Using SevenNet-l3i5+D3(BJ) in SevenNet, we calculate the maximum zone-centre phonon frequency without LO shift of one candidate at a time, looking among 10 crystals of space group P4mm for one that gives 755 cm⁻¹ within 10 cm⁻¹.

The following table collects the volume per atom of each candidate from earlier calculations.

```
candidate,volume per atom (Å³)
CaTiO3,11.775
AgSbO2,14.140
YScAl2N4,10.938
Ba2SnPbF8,17.813
SrHfSe3,27.889
Ca2SnPbF8,15.500
Sr2SnPbF8,16.498
BaTiO3,13.066
ScAl2GaN4,9.380
MgTiSe3,27.398
```

For crystals of space group P4mm, earlier results suggest that a larger volume per atom usually goes with a lower maximum zone-centre phonon frequency without LO shift. This helps us decide which candidate to try.

Starting with YScAl2N4, we get a maximum zone-centre phonon frequency without LO shift of 829 cm⁻¹.

The result is above the target. Following the rule of thumb, we move to a larger volume per atom and choose BaTiO3 (13.066 Å³), which gives 532 cm⁻¹.

A linear estimate from the last two results suggests a volume per atom of about 11.468 Å³. Among the crystals still left, CaTiO3 is nearest, at 11.775 Å³. Its result is 639 cm⁻¹.

The search is now finished, and it has not found the crystal we were after. From the rule behind the search and the values computed so far, the volume per atom should fall between 10.938 Å³ and 11.775 Å³. Checking the remaining candidates shows that none of them is in this range. The nearest result came from YScAl2N4, at 829 cm⁻¹.